# Selecting a crystal with a target volume per atom from crystals that contain palladium

The question addressed here is which of 12 crystals that contain palladium has a volume per atom of 14.820 Å³, within 0.100 Å³. The volume per atom is calculated with EAM in LAMMPS for one candidate at a time.

The mean atomic mass of each candidate is already known and is listed in the table below.

```json
[
  {"candidate": "PdPt2", "structure": "Immm", "mean atomic mass (u)": 166},
  {"candidate": "Pd2Pt", "structure": "Cmmm", "mean atomic mass (u)": 136},
  {"candidate": "Fe2Pd3Pt3", "structure": "P4mm", "mean atomic mass (u)": 127},
  {"candidate": "CoPd3", "structure": "C2/c", "mean atomic mass (u)": 95},
  {"candidate": "Fe4NiPd2Pt", "structure": "C2/m", "mean atomic mass (u)": 86},
  {"candidate": "NiPd2Pt", "structure": "R3m", "mean atomic mass (u)": 117},
  {"candidate": "Ag6AuPd", "structure": "P4/mmm", "mean atomic mass (u)": 119},
  {"candidate": "CoNi3Pd4", "structure": "R3m", "mean atomic mass (u)": 83},
  {"candidate": "Co2Ni4Pd", "structure": "R-3m", "mean atomic mass (u)": 66},
  {"candidate": "Co5NiPd", "structure": "Cm", "mean atomic mass (u)": 66},
  {"candidate": "Al2CoPd6", "structure": "Cm", "mean atomic mass (u)": 83},
  {"candidate": "Ni3Pd5", "structure": "Cmm2", "mean atomic mass (u)": 89}
]
```

For crystals that contain palladium, earlier results indicate that a higher mean atomic mass mostly comes with a larger volume per atom. This relation is used to direct the search. The first crystal calculated is Fe2Pd3Pt3, which gives 13.883 Å³. Since this is too low, a crystal with a higher mean atomic mass is taken next: Pd2Pt, with a mean atomic mass of 136 u, which gives 14.666 Å³. With the value too low, the next choice is PdPt2, which has a higher mean atomic mass of 166 u and gives 14.833 Å³. PdPt2 meets the target with 14.833 Å³, and the search ends after three runs.